# Matching a wanted surface energy within films that contain tin

The goal is a crystal with a surface energy of 1.309 J/m². A deviation of up to 0.030 J/m² is accepted. There are 10 films that contain tin to choose from. We calculate them one by one with SevenNet-0+D3(BJ) in SevenNet.

The following table lists the mean nearest-neighbour distance of the candidates. All values come from earlier calculations.

| candidate | crystal structure | film | mean nearest-neighbour distance (Å) |
|---|---|---|---|
| SnO2(101) | rutile | 8.0 Å | 2.05 |
| HfSnO4(010) | P2_1/m | 5.2 Å | 2.04 |
| Sr2TiSnO6(100) | I4/m | 11.2 Å | 2.06 |
| SrSnN2(100) | P4/nmm | 8.0 Å | 2.18 |
| MgSnO3(11-20) | R-3 | 5.3 Å | 2.01 |
| MgSnN2(11-20) | P3m1 | 8.6 Å | 2.03 |
| SnS2(110) | Pa-3 | 4.5 Å | 2.31 |
| MgSnP2(110) | I-42d | 8.4 Å | 2.49 |
| SnSiO4(010) | Cmmm | 12.9 Å | 1.86 |
| GeSnO4(100) | P-42_1m | 4.6 Å | 1.83 |

Earlier results for films that contain tin show that those with a larger mean nearest-neighbour distance mostly have a lower surface energy. This guides the choice of candidate.

The first candidate is SrSnN2(100). Its surface energy comes out at 0.980 J/m².

The result is too low. We turn to a smaller mean nearest-neighbour distance and choose SnO2(101) (2.05 Å). It yields 1.630 J/m².

The last two results suggest, on a straight line, a mean nearest-neighbour distance of about 2.11 Å. So Sr2TiSnO6(100) comes next, with 2.06 Å. It gives 1.306 J/m².

The crystal matches the target within the tolerance. The search ends.